Question: which of 11 crystals of space group P3m1 reaches an estimated Vickers hardness of 9.43 GPa, within 0.20 GPa? I compute candidates one by one using PBEsol in the unnamed plane-wave code. The table below lists the volume per atom of every candidate, taken from earlier calculations.

```
candidate	volume per atom (Å³)
AlIn2Sb2P	29.527
Si3Ge2SnC2	16.794
In3Sb2P	31.417
Al2In4As5P	25.836
AlGa2As2P	21.865
Ga3InSb2As2	26.973
Si7SnC8	10.986
Al2In4Sb5P	31.122
AlIn3P3N	21.487
In2AsP	26.736
In6As5P	27.729
```

Guide for the choice: in earlier results for crystals of space group P3m1, crystals with a larger volume per atom have mostly had a lower estimated Vickers hardness.

My first run is for Al2In4Sb5P. The estimated Vickers hardness is 3.46 GPa. That is too low, so I turn to a crystal with a smaller volume per atom: Al2In4As5P, at 25.836 Å³. It gives 4.56 GPa. The result is below the target. Next is AlIn3P3N, whose volume per atom is smaller at 21.487 Å³. It gives 5.15 GPa. Below the target, so the next candidate should have a smaller volume per atom. Si3Ge2SnC2, at 16.794 Å³, gives 9.32 GPa. That puts it within the tolerance of the target, so this is the crystal sought, found after four runs.